Out of 12 crystals of the NiAs type, we want the one with a transverse speed of sound of 1.33 km/s within 0.10 km/s. The transverse speed of sound comes from MACE-MPA-0 calculations in MACE, done candidate by candidate.

We have the mean atomic mass for all candidates in hand. Here it is.

```
candidate  mean atomic mass (u)
PtPb                        201
TiAl                         37
TaN                          97
PdSb                        114
SiGe                         50
TiN                          31
NiS                          45
NiSe                         69
ZrN                          53
SmGd                        154
NiTe                         93
NiSb                         90
```

To pick candidates we lean on earlier results for crystals of the NiAs type: those with a higher mean atomic mass mostly have a lower transverse speed of sound.

1. Our first calculation is for TiN: 5.77 km/s.
2. That is too high, so next we take a crystal with a higher mean atomic mass: PtPb, whose mean atomic mass is 201 u. It gives 1.35 km/s.

That is within the tolerance, so this is the crystal we were looking for.